The goal is to find the pressure at which the mean nearest-neighbour distance for Mo3Ge (Pm-3n) comes to 2.552 Å, within 0.001 Å. I ran MACE-MPA-0 calculations in MACE 0.3.16 at several settings. We can only run at 0, 1.5, 3, 4.5 and 6 GPa, which means the closest match among those is the best we can report.

The first setting tried is 0 GPa, which gives 2.557 Å.

As the value is too high and pressure usually brings the atoms closer together, the search shifts to 3 GPa. That run gave 2.548 Å.

A straight line through the last two runs hits the target at about 1.7 GPa. The nearest setting available is 1.5 GPa, which gives 2.552 Å.

That's within the tolerance, so the search is done.